**Finding the thickness of a film with (001) faces that gives FeCo (Imma) a chosen work function**

The task is to find the thickness of a film with (001) faces at which FeCo (Imma) has a work function of 4.975 eV, to within 0.003 eV. The calculations use PBEsol in VASP 6.6.1. Only the following settings are available for runs: 4, 7.9, 11.9 and 15.9 Å.

A first calculation at 4 Å yields 4.891 eV. An initial calculation at the limit of the range gave a value below the target. Only settings in one direction are therefore left, and 11.9 Å follows with 4.982 eV. Between 4 Å and 11.9 Å the value must pass the target. Trying 7.9 Å, we get 4.974 eV. That is within the tolerance, and the search is complete.

Here is the full list of runs from this exercise, kept in the order of calculation.

```
thickness (Å)  work function (eV)
4                           4.891
11.9                        4.982
7.9                         4.974
```